### Which strain along [001] under uniaxial stress gives GaAlN2 (P4/mmm) the wanted minimum direct gap

Goal: a minimum direct gap of 2.007 eV for GaAlN2 (P4/mmm), within 0.010 eV, by choice of strain along [001] under uniaxial stress. The runs are done with PBEsol in FLEUR MaX-R8.1. Only the settings -3, -2, -1 and 0 % are available for runs.

We start at 0 % and obtain 2.213 eV. The first result, taken at an end of the range, was too high. This leaves only one direction open. Running with −1 % gives 2.146 eV. The last two runs define a line that meets the target near −3.1 %. Running at −3 %, the nearest setting, gives 2.009 eV. This meets the target of 2.007 eV within the tolerance, and the search stops.

All runs from this section are collected in the following table in the order they were carried out.

```
strain (%),minimum direct gap (eV)
0,2.213
-1,2.146
-3,2.009
```